Which of these 11 crystals that contain titanium has a density of states near the Fermi level of 0.63 states/eV per atom, within 0.03 states/eV per atom? We find out by calculating one candidate after another with PBEsol in VASP. Known volumes per atom of the candidates, from earlier calculations:

\begin{tabular}{lr}
\hline
candidate & volume per atom (Å³) \\
\hline
Ti2CrC2N (I4mm) & 9.2 \\
HfTiCN (R-3m) & 10.7 \\
TiW2CN2 (P-6m2) & 10.0 \\
Ti4FeCuIr2 (R-3m) & 14.0 \\
Ti3W4 (I4mm) & 16.1 \\
Ti2Al6Mo (C222) & 16.0 \\
Ti2Nb2CN3 (Cmmm) & 10.1 \\
RbLaTiNbO6 (F-43m) & 12.5 \\
TiTaC2 (Pmmn) & 10.5 \\
BaTiCuH6 (F-43m) & 12.0 \\
Ti6FeTeS (P-6) & 15.3 \\
\hline
\end{tabular}

The choice is guided by earlier results for crystals that contain titanium, in which a larger volume per atom mostly meant a higher density of states near the Fermi level.

The first crystal calculated is Ti3W4. Result: 1.12 states/eV per atom. Too high. So next a crystal with a smaller volume per atom: BaTiCuH6, whose volume per atom is 12.0 Å³. It gives 0.86 states/eV per atom. Since that is too high, we pick a crystal with a smaller volume per atom, namely TiW2CN2 at 10.0 Å³. It gives 0.25 states/eV per atom. The last two results, on a straight line, point to a volume per atom of about 11.2 Å³. HfTiCN is closest with 10.7 Å³ and gives 0.31 states/eV per atom. After four runs, the search ends without a match. The rule behind the search, together with the results, puts the volume per atom of the wanted crystal between 10.7 Å³ and 12.0 Å³, and no candidate we have not yet tried lies in that interval. The nearest result was for BaTiCuH6, with 0.86 states/eV per atom.